**Crystals of three elements screened for a target band gap**

Using FLEUR with LDA (VWN), the band gap was computed candidate by candidate to find which of 11 crystals of three elements comes to 0.97 eV within 0.07 eV. Prior to computing the properties, each structure was relaxed with PBEsol.

Already available for all candidates is the mean atomic mass, as listed here.

```
candidate         structure  mean atomic mass (u)
Zn3CdTe4              P-43m                 102.4
Mg3ZnO4                Pmm2                  25.3
TaW3C2             P6_3/mmc                 126.1
Al4Sb3As               Amm2                  68.5
SrAu2O4              I4_1/a                  77.9
ScTaO4                P-4m2                  48.3
CsSnF3     cubic perovskite                  61.7
CdCuS2                 C2/m                  60.0
MgRh2O4              spinel                  42.0
TiAlCu2                P4mm                  50.5
Ta4Ru2N3               C2/m                 107.6
```

For crystals of three elements, earlier results indicate that the band gap is mostly smaller where the mean atomic mass is higher. This relation was used to choose candidates.

For TaW3C2, the first candidate, the result is 0.00 eV. Since the value falls short, a candidate with a lower mean atomic mass comes next. That is Zn3CdTe4 (102.4 u), which gives 0.90 eV. This crystal is therefore the one sought, and the search ends here.